For CuAu5Sn6 (R-3), we seek the share of Au replaced by Ag at which the formation energy equals -0.01 eV/atom within 0.01 eV/atom, using r2SCAN calculations in VASP 6.6.1. For reference, the available settings are 0, 20, 60, 80 and 100 %, and no others.

The search starts at 80 %, with a result of 0.06 eV/atom. Since the result is too high and the direction is not yet known, the next run is at 100 %. It yields 0.09 eV/atom. A linear estimate based on the two most recent runs points to about 33 %. Running at the nearest setting, 20 %, gives -0.07 eV/atom. The last two points define a straight line that meets the target at about 50 %. At 60 %, the closest available setting, the value is -0.01 eV/atom. That is close enough to the target of -0.01 eV/atom, and the search stops here.